### The uniaxial stress of TaCrWC (P-3m1) as a function of strain along [0001] under uniaxial stress

The question addressed here is at which strain along [0001] under uniaxial stress the uniaxial stress of TaCrWC (P-3m1) equals -3.637 GPa to within 0.800 GPa. Calculations with LDA in VASP 6.6.1 are used to answer it. The available runs are restricted to the settings -2.4, -1.2, +1.2 and +2.4 %.

The initial run is made at +1.2 % and gives 4.100 GPa. It is known that more stretching needs more tensile stress. With the present value too high, the appropriate next setting is -2.4 %, and it gives -8.183 GPa. A linear estimate from the last two runs places the target near -1.1 %. The closest setting available, -1.2 %, yields -4.100 GPa. The result agrees with the target of -3.637 GPa within the tolerance, so no further run is needed.